We want to find the pressure at which CuBSe2 (I-42d) has a lattice parameter a of 5.1053 Å, to within 0.0070 Å. The calculations use PBEsol in GPAW. Only the settings 0, 3, 6 and 12 GPa can actually be computed here.

Our first calculation is at 0 GPa, and it gives 5.2530 Å. So far the result is too high. We know that pressure usually shortens the lattice parameters. That points us to 3 GPa, and this run gives 5.2080 Å. Drawing a straight line through the last two results, we expect the target at about 9.8 GPa. At 12 GPa, the nearest setting we can use, the result is 5.1037 Å. That meets the target, so we stop after three runs.